Using rSCAN in GPAW, we will search for the pressure at which the volume per atom of YGaN2 (P-4m2) comes to 14.57 Å³, allowing a deviation of 0.05 Å³. In this tutorial, the only settings we can run are 0, 2.5, 5 and 7.5 GPa.

As a first run, we take 0 GPa. This gives 14.68 Å³. So far the value is too high. Since pressure lowers the volume per atom, the next setting should lie on the side this points to, so we try 5 GPa. It gives 14.22 Å³. Because the target sits between the values at 0 GPa and 5 GPa, the next setting is 2.5 GPa, which yields 14.44 Å³. Since 0 GPa and 2.5 GPa are neighbouring settings and their results lie on opposite sides of 14.57 Å³, there is nothing in between to try, and neither result is within the tolerance. The best we can report is 0 GPa, with 14.68 Å³. Linear interpolation between the two gives about 1.1 GPa as the point where the target would be reached.